Calculations with PBEsol in Quantum ESPRESSO 7.5, done for one candidate at a time, are used to find which of 13 crystals of space group Cm has a formation energy of -2.372 eV/atom, within 0.100 eV/atom. For each candidate, earlier calculations provide the mean nearest-neighbour distance:

<table>
<tr><th>candidate</th><th>mean nearest-neighbour distance (Å)</th></tr>
<tr><td>Cd3Hg3Se2S4</td><td>2.55</td></tr>
<tr><td>Y2HfSiO7</td><td>1.85</td></tr>
<tr><td>Cr5Te5S3</td><td>2.45</td></tr>
<tr><td>Li3AlGaInO6</td><td>2.00</td></tr>
<tr><td>HfTi3O8</td><td>1.88</td></tr>
<tr><td>Zr2HfMoN4</td><td>2.23</td></tr>
<tr><td>AlGaPN</td><td>2.05</td></tr>
<tr><td>In7AsP6</td><td>2.55</td></tr>
<tr><td>Ti5Mo2C3N4</td><td>2.09</td></tr>
<tr><td>Zn6Te5Se</td><td>2.55</td></tr>
<tr><td>Al2Ga2As3P</td><td>2.41</td></tr>
<tr><td>Ta3Nb2VN3</td><td>2.09</td></tr>
<tr><td>Al6SbAs3P2</td><td>2.42</td></tr>
</table>

In earlier results for crystals of space group Cm, those with a larger mean nearest-neighbour distance were mostly the ones with a higher formation energy. This is used to pick the next candidate.

For Y2HfSiO7, the first candidate, the result is -3.428 eV/atom. Since the result is too low, the next candidate has a larger mean nearest-neighbour distance. Ti5Mo2C3N4, with 2.09 Å, gives -1.217 eV/atom. From a linear estimate through the last two results, the target lies near a mean nearest-neighbour distance of 1.96 Å. The closest remaining candidate is Li3AlGaInO6, at 2.00 Å, which gives -2.186 eV/atom. Since the result is too high, the next candidate has a smaller mean nearest-neighbour distance. HfTi3O8, with 1.88 Å, gives -3.253 eV/atom. After four runs, the search ends without a match. The results and the guiding rule place the mean nearest-neighbour distance of the wanted crystal between 1.88 Å and 2.00 Å, but no candidate not yet tried lies in that interval. Closest result: Li3AlGaInO6, with -2.186 eV/atom.